To find the biaxial strain in the (010) plane at which the density of ZnPbS2 (Cm) comes to 5.957 g/cm³ within 0.010 g/cm³, we ran PBEsol calculations in Quantum ESPRESSO. Only the settings -1.5, -0.75, 0, +0.75 and +1.5 % were available for the runs.

We started at 0 %, which gave 5.810 g/cm³. Because stretching a crystal usually lowers its density and the last result was too low, the next setting followed directly: -1.5 %. Its run gave 5.952 g/cm³. It lay within the tolerance, and the search stopped there.